We wanted to find the biaxial strain in the (010) plane at which the in-plane stress of ScNbSi2 (Pmn2_1) came to -6.87 GPa, within 0.60 GPa, and answered this with PET-MAD-S 1.6 calculations in UPET. The available settings were -2.4, -1.2, +1.2 and +2.4 %, and no calculations were made between or beyond them.

Starting at +1.2 %, we found 3.14 GPa. The result so far was too high. Since more stretching needs more tensile stress, the next run used -1.2 %, which gave -3.34 GPa.

From the last two runs, a linear estimate put the target at about -2.5 %. The nearest setting we could use was -2.4 %. It gave -6.91 GPa. The result was close enough to -6.87 GPa, within the tolerance, and the search stopped here.

The runs, in the order in which they were made, were as follows.

| strain (%) | in-plane stress (GPa) |
|---|---|
| 1.2 | 3.14 |
| -1.2 | -3.34 |
| -2.4 | -6.91 |